# Finding the pressure at which GaB3N4 (Imm2) has a given minimum direct gap

The task is to find the pressure at which GaB3N4 (Imm2) has a minimum direct gap of 2.44 eV. A deviation of 0.01 eV is allowed. Each run is a calculation with r2SCAN+D3(BJ), done in VASP 6.6.1. The allowed settings are 0, 2, 4, 6 and 8 GPa. We cannot run a calculation at any other setting.

First, a run at 0 GPa. This gives 2.57 eV. Since the first run sits at the end of the range and gives a value that is too high, only one direction is open. We try 4 GPa. This gives 2.44 eV. This is within the tolerance, so the search ends.